This entry follows a search through 17 crystals of space group Pm for a minimum optical phonon frequency of 51.7 cm⁻¹, within 3.0 cm⁻¹. Each candidate is calculated in turn with PET-OMat-S, using UPET 0.3.1. The table below lists the bulk modulus of each candidate, as found in earlier calculations.

| candidate | bulk modulus (GPa) |
|---|---|
| CoPd3B4 | 207 |
| Ni2PdRuGe4 | 136 |
| CdCu3O4 | 96 |
| HfMoN | 223 |
| NiPd3Pt2Si3 | 182 |
| AlGa5As6 | 61 |
| NiPd2RuSi4 | 164 |
| Co2Pd2SiGe | 164 |
| CoCuAu2Pd2 | 146 |
| Si5Sn2Pb | 57 |
| Ag3Au2PdSn2 | 89 |
| HfCoIr2Si4 | 135 |
| Nb3Co3Si2GeSn | 154 |
| CoNi3B4 | 267 |
| GaIn5Sb6 | 40 |
| CoPd3Si4 | 154 |
| Ga4SbAs2N | 63 |

Earlier results for crystals of space group Pm show that those with a higher bulk modulus mostly have a higher minimum optical phonon frequency. This helps decide which candidate to try next.

A first calculation for Si5Sn2Pb gives a minimum optical phonon frequency of 47.0 cm⁻¹. Since that is too low, we pick Ga4SbAs2N, whose bulk modulus is higher at 63 GPa. Its result is 56.1 cm⁻¹. That is too high, so next comes a crystal with a lower bulk modulus: AlGa5As6, at 61 GPa. It gives 53.9 cm⁻¹. This is the crystal the search was after, found after three runs.